We want the biaxial strain in the (0001) plane at which ZnO (wurtzite) has a volume per atom of 11.51 Å³, give or take 0.01 Å³. I used PBEsol in Quantum ESPRESSO to find it. I can only run it at -2.25, -1.5, -0.75 and 0 %.

I started at 0 %. That gives 11.79 Å³. Right now the value is too high. Since stretching a crystal usually gives it more volume, I moved to −0.75 %. The value there is 11.70 Å³. The linear estimate from the last two runs is about −2.33 %. I used −2.25 %, the closest setting, and got 11.52 Å³. That is close enough to the target of 11.51 Å³, and I stopped there.